This search looks among 11 crystals of space group P4/mmm for a density of 5.7 g/cm³ within 0.2 g/cm³. Candidates are taken one by one, and each is calculated with PBE in the unnamed plane-wave code.

The following table lists the candidates together with their known mean atomic mass.

```json
[
  {"candidate": "CoPt", "mean atomic mass (u)": 127},
  {"candidate": "ZnCd3SO", "mean atomic mass (u)": 75},
  {"candidate": "LaHfO", "mean atomic mass (u)": 111},
  {"candidate": "ZrHf2Ge3", "mean atomic mass (u)": 111},
  {"candidate": "TiGe4", "mean atomic mass (u)": 68},
  {"candidate": "ZrAl5N6", "mean atomic mass (u)": 26},
  {"candidate": "YAl2N3", "mean atomic mass (u)": 31},
  {"candidate": "SrCoN2", "mean atomic mass (u)": 44},
  {"candidate": "KAu2H", "mean atomic mass (u)": 109},
  {"candidate": "LaTl3H6", "mean atomic mass (u)": 76},
  {"candidate": "Al3P2", "mean atomic mass (u)": 29}
]
```

We can use a trend from earlier results for crystals of space group P4/mmm: those with a higher mean atomic mass mostly show a higher density.

Al3P2 is the first candidate. Its result is 2.8 g/cm³.

The result is too low. Going to a higher mean atomic mass leads us to TiGe4 (mean atomic mass 68 u), with a result of 5.8 g/cm³.

That is within the tolerance, so the search ends with this crystal.